# Searching crystals of space group R3m for a chosen band gap

The task: find, among 14 crystals of space group R3m, a crystal whose band gap is 1.30 eV, within 0.10 eV. Each candidate gets its own LAK calculation in VASP. The calculations start from crystal structures that PBE has already relaxed. The table lists the mean atomic mass of each candidate, which we already know.

```
candidate	mean atomic mass (u)
Mg3Cd5SeS7	59
K2TaNbO6	45
AlInAs2	73
RbClO3	34
InAlSb2	96
CuBiTe2	132
SiSn3	96
Al5In2As5P2	57
BaTiO3	47
ScBiO3	60
ZrSi4GeN8	28
ZnHg3Te3Se	141
Mg2AsI	63
HfNbSiC	78
```

Earlier results on crystals of space group R3m point to a trend: where the mean atomic mass is higher, the band gap is mostly smaller. This trend guides the choice.

We begin the search with CuBiTe2 and obtain 0.00 eV.

We need a higher value, so we choose InAlSb2, with a lower mean atomic mass of 96 u. Its result is 0.85 eV.

The last two results, on a straight line, place the target at a mean atomic mass near 77 u. HfNbSiC lies closest with 78 u and gives 0.00 eV.

Contrary to the rule of thumb, HfNbSiC takes us further from the target. Clearly, the mean atomic mass is not all that counts. Since the value lies below the target, we move to a lower mean atomic mass and take BaTiO3, at 47 u. It yields 3.11 eV.

Linear estimate: a mean atomic mass of about 65 u. Among the remaining crystals, Mg2AsI (63 u) comes nearest, and its result is 1.44 eV.

That is too high, so we turn to a crystal with a higher mean atomic mass: AlInAs2, with 73 u. It gives 1.28 eV.

So this is the crystal we want. The search takes six runs in total.